At which pressure does the lattice parameter a of LiCoO2 (R-3m) come to 2.824 Å, within 0.001 Å? We answer this with WC calculations in GPAW 26.7.0. Runs are available at 0, 1.5, 3 and 6 GPa and at no other setting.

Our first run uses 0 GPa and returns 2.831 Å. With the value too high, the study turns to the side that the physics favours, because pressure usually shortens the lattice parameters. It runs 3 GPa and obtains 2.818 Å.

Drawing a straight line through the last two results places the target near 1.6 GPa. We take 1.5 GPa, the nearest setting we can use, and obtain 2.824 Å. This falls inside the tolerance, and no further run is needed.